Goal: among 9 crystals of space group I-4m2 that contain germanium, a crystal with a maximum zone-centre phonon frequency without LO shift of 496 cm⁻¹ (within 6 cm⁻¹). Each candidate was run singly with PBE in the unnamed plane-wave code. For each candidate the bulk modulus had been calculated before. The table gives these values.

| candidate | bulk modulus (GPa) |
|---|---|
| Si4Ge5Pb | 61.66 |
| LaSiGe | 68.36 |
| Si9Ge | 85.88 |
| Si2Ge3Sn | 62.52 |
| GePb3C2 | 55.37 |
| GeSn3C2 | 82.77 |
| GePb2 | 31.40 |
| LuNbSiGeO8 | 190.87 |
| Si4Ge5Sn | 66.69 |

Guide for the choice: in earlier results for crystals of space group I-4m2 that contain germanium, those with a higher bulk modulus mostly also had a higher maximum zone-centre phonon frequency without LO shift. The search began with Si2Ge3Sn. Result: 374 cm⁻¹. Since the value was too low, the next candidate needed a higher bulk modulus. Si9Ge, at 85.88 GPa, was run and gave 495 cm⁻¹. That matched the target of 496 cm⁻¹ within the tolerance, and the search among crystals stopped here.